Reaching a chosen electron affinity in LaBiS2O (single layer) by adjusting biaxial strain in its plane

For LaBiS2O (single layer), we search for the biaxial strain in its plane that yields an electron affinity of 4.22 eV, allowing a deviation of 0.01 eV. Each trial is a calculation with HSE06@PBE in GPAW 26.7.0. It should be kept in mind that the geometries come from a prior relaxation with PBE. For this question we are restricted to runs at 0, +1, +2 and +3 %.

The first run, at +3 %, gives 4.35 eV. The first run already used a setting at one end of the available range, and its value came out too high. Only settings on one side of it are therefore left to try, so the search moves on to +1 %, which gives 4.28 eV. If the last two results are joined by a straight line, the target falls at about -0.7 %. The closest setting on offer is 0 %, which gives 4.22 eV. Since this is within the tolerance, no further runs are needed, and the search ends after three runs.